Finding the biaxial strain in the (0001) plane that gives CaBe2CS (P3m1) a chosen maximum zone-centre phonon frequency without LO shift

Suppose we need the maximum zone-centre phonon frequency without LO shift of CaBe2CS (P3m1) to be 841 cm⁻¹, to within 1 cm⁻¹. At which biaxial strain in the (0001) plane does that happen? Calculations with PBE in Quantum ESPRESSO can tell us. You cannot pick any value you like here. Runs are possible at 0, +1.2, +2.4 and +3.6 %, and at no other settings.

Our first try is at +3.6 %, and it gives 851 cm⁻¹. The first run already used a setting at the end of the range, and its value came out too high. That leaves only the settings on one side of it, so the next run uses +1.2 %. It gives 844 cm⁻¹. From the last two runs, a linear estimate puts the target at roughly +0.2 %. We take 0 %, the nearest available setting, and obtain 841 cm⁻¹. That is within the tolerance of the target, so the search is finished.